**Crystals of four elements: picking one by its minimum direct gap**

We have 9 crystals of four elements and want one whose minimum direct gap is 3.76 eV, give or take 0.10 eV. We calculate the minimum direct gap for one candidate after another with TASK in GPAW. The structures we start from come out of an earlier relaxation with PBE, not with the method used here.

We already know the mean atomic mass of every candidate, so we list it here:

```json
[
  {"candidate": "Zn2Hg2Te3Se (Pmm2)", "mean atomic mass (u)": 124},
  {"candidate": "ZrHfPb2O6 (P4mm)", "mean atomic mass (u)": 78},
  {"candidate": "CaHgPbSe3 (P-6)", "mean atomic mass (u)": 114},
  {"candidate": "SrCaMg2H8 (P-3m1)", "mean atomic mass (u)": 15},
  {"candidate": "Ba2TiSnO6 (P4mm)", "mean atomic mass (u)": 54},
  {"candidate": "SrIn2SbP (P6_3mc)", "mean atomic mass (u)": 94},
  {"candidate": "Al2Cu2TeSe3 (C2)", "mean atomic mass (u)": 68},
  {"candidate": "MgCd2Te2S (Imm2)", "mean atomic mass (u)": 89},
  {"candidate": "MgZnCdO3 (Imm2)", "mean atomic mass (u)": 42}
]
```

We lean on a trend from earlier results. In crystals of four elements, the ones with a higher mean atomic mass mostly show a smaller minimum direct gap, and that tells us where to look.

Our first calculation, for MgCd2Te2S, gives a minimum direct gap of 2.21 eV.

The result is below the target, so we go for a lower mean atomic mass. With Ba2TiSnO6, at 54 u, we get 3.80 eV.

So this is the crystal we are looking for, and we stop after two runs.